The ionisation energy of InSb (zinc blende) depends on the thickness of a film with (110) faces. Target: 4.60 eV, tolerance 0.01 eV. Each run is a PBE calculation in VASP. Results can be obtained only for 4.7, 7, 9.3 and 11.7 Å.

First run, at 9.3 Å: 4.57 eV. That is too low. One run does not show which way to go, so a second run is made at 4.7 Å. It gives 4.80 eV.

The target lies between the results at 4.7 Å and 9.3 Å. Next is 7 Å, between them. It gives 4.60 eV. That meets the target of 4.60 eV within the tolerance. No further runs are needed.